### Finding the biaxial strain in the (010) plane that gives SiGe (Pmma) the wanted maximum zone-centre phonon frequency without LO shift

For SiGe (Pmma), which biaxial strain in the (010) plane gives a maximum zone-centre phonon frequency without LO shift of 413.0 cm⁻¹ within 2.0 cm⁻¹? Calculations with MACE-MPA-0 in MACE answer this. Results can be obtained only for 0, +1, +2 and +3 %.

First run, at +1 %: 398.3 cm⁻¹. Too low, and one point cannot show the trend. Second run at 0 %: 412.9 cm⁻¹. That meets the target of 413.0 cm⁻¹ within the tolerance. No further runs are needed.